Which of 9 films that contain titanium has a work function of 4.253 eV, within 0.060 eV? Candidates are calculated one at a time with r2SCAN in the unnamed plane-wave code. Each candidate's mean nearest-neighbour distance, as obtained in earlier calculations, is given here.

<table>
<tr><th>candidate</th><th>crystal structure</th><th>film</th><th>mean nearest-neighbour distance (Å)</th></tr>
<tr><td>Ti4Ta(10-10)</td><td>–</td><td>13 Å, Ta at the surface</td><td>2.71</td></tr>
<tr><td>TiNb2Mo3(110)</td><td>P4/mmm</td><td>4.5 Å</td><td>2.60</td></tr>
<tr><td>Ti4Al(10-10)</td><td>–</td><td>13 Å, Al at the surface</td><td>2.68</td></tr>
<tr><td>Ti2N(001)</td><td>rutile</td><td>4.5 Å</td><td>1.96</td></tr>
<tr><td>ZrTi3B2C2(100)</td><td>–</td><td>9 Å, Zr at the surface</td><td>2.02</td></tr>
<tr><td>HfTiSi4(010)</td><td>Amm2</td><td>7.2 Å</td><td>2.48</td></tr>
<tr><td>TiTa4Mo5(110)</td><td>P4/mmm</td><td>9.0 Å</td><td>2.71</td></tr>
<tr><td>ZrTi2N3(001)</td><td>Immm</td><td>9.3 Å</td><td>2.10</td></tr>
<tr><td>TiGe2(100)</td><td>Fddd</td><td>6.2 Å</td><td>2.54</td></tr>
</table>

For films that contain titanium, the work function is mostly larger where the mean nearest-neighbour distance is larger, according to earlier results. The next candidate is chosen on this basis. First, TiTa4Mo5(110) is calculated. Its work function is 4.681 eV. The result lies above the target, so the search moves to a smaller mean nearest-neighbour distance. HfTiSi4(010), at 2.48 Å, gives 4.594 eV. Since the value is too high, the next candidate is ZrTi3B2C2(100), whose mean nearest-neighbour distance is smaller (2.02 Å). Result: 3.089 eV. Too low. A candidate with a larger mean nearest-neighbour distance is next, ZrTi2N3(001) (2.10 Å), which gives 3.239 eV. The search ended without a match. Based on the results so far and the search rule, the wanted crystal should have a mean nearest-neighbour distance between 2.10 Å and 2.48 Å, but no untried candidate falls in that range. The closest result was that of HfTiSi4(010), at 4.594 eV.